# Selection of a crystal by mean nearest-neighbour distance from crystals that contain tin

Which of 9 crystals that contain tin comes to a mean nearest-neighbour distance of 2.81 Å, within 0.04 Å, was determined through successive r2SCAN calculations in VASP 6.6.1, one candidate per run. The candidates are listed below together with their known mean atomic masses.

| candidate | structure | mean atomic mass (u) |
|---|---|---|
| Cu5AuSn2 | Pmm2 | 94.0 |
| Na2ZnSnSe3S | Cm | 62.4 |
| FeRu2Sn | Heusler | 94.2 |
| TiSnO3 | Amm2 | 42.9 |
| Si6GeSn2PbC6 | Pm | 47.4 |
| SiSn2N4 | spinel | 45.9 |
| Y5Sn3 | P6_3/mcm | 100.1 |
| MgSnAs2 | R3m | 73.2 |
| BaZr2SnO6 | Cmcm | 53.4 |

In earlier results for crystals that contain tin, the mean atomic mass and the mean nearest-neighbour distance mostly rise together, and this relation guided which candidate came next.

1. For Na2ZnSnSe3S, the first crystal calculated, the mean nearest-neighbour distance is 2.56 Å.
2. The value being too low, the search turns to MgSnAs2, which has a higher mean atomic mass (73.2 u). Its calculated value is 2.58 Å.
3. As the value is below the target, FeRu2Sn is chosen next for its higher mean atomic mass of 94.2 u, and it gives 2.68 Å.
4. This is too low, so a crystal with a higher mean atomic mass is taken next: Y5Sn3, with a mean atomic mass of 100.1 u. It gives 3.11 Å.

The search ended without a match. Taken together, the results and the rule that guided the search place the sought crystal at a mean atomic mass between 94.2 u and 100.1 u, yet none of the remaining candidates falls within that interval. The closest value obtained was that of FeRu2Sn, at 2.68 Å.